# Finding the right pressure for a chosen elastic constant C12 in NiSi2 (fluorite)

Calculations with PBEsol, run in VASP 6.6.1, are used here to find the pressure that brings the elastic constant C12 of NiSi2 (fluorite) to 190.44 GPa within 4.00 GPa. The calculations can only be run at a fixed set of settings: 0, 4, 8, 12 and 16 GPa.

The search opens at 0 GPa, with a result of 138.36 GPa.

With the first run at a limit of the range and its value too low, the remaining candidates all lie on one side. Trying 4 GPa next gives 156.25 GPa.

Going by a straight line through the last two runs, the target should be near 11.6 GPa. The nearest setting, 12 GPa, produces 191.68 GPa.

That is within the tolerance, so the search ends after three runs.